This search determines the share of Hf replaced by Ti that gives HfSe2 (Pca2_1) a formation energy of -1.08 eV/atom within 0.01 eV/atom. Each run is an r2SCAN calculation in VASP 6.6.1. Results can be obtained for 0, 25, 50, 75 and 100 %, and for no setting in between or beyond.

Starting at 0 %, the result is -1.36 eV/atom. Starting from an extreme setting gave a value that is too low. That leaves settings on one side only, and the next run, with 25 %, gives -1.28 eV/atom. The last step went the right way but not far enough, so the next run is at 50 %. It gives -1.20 eV/atom. Moving further in the same direction to 100 % gives -1.07 eV/atom. The value falls inside the tolerance, which ends the search. The exact target of -1.08 eV/atom lies at about 96.2 % when interpolated between the runs.